# The pressure at which InBi3S6 (R3m) reaches a target density

The question here is which pressure sets the density of InBi3S6 (R3m) to 6.18 g/cm³, within 0.01 g/cm³, and we answer it with r2SCAN+D3(BJ) calculations in VASP. The available settings are 0, 0.5, 1 and 1.5 GPa, and no others.

The first run, at 0.5 GPa, gives 6.27 g/cm³.

The value so far is too high. Since pressure raises the density, the next run moves to 0 GPa, which gives 6.18 g/cm³. This is close enough to the target of 6.18 g/cm³, which ends the search after two runs.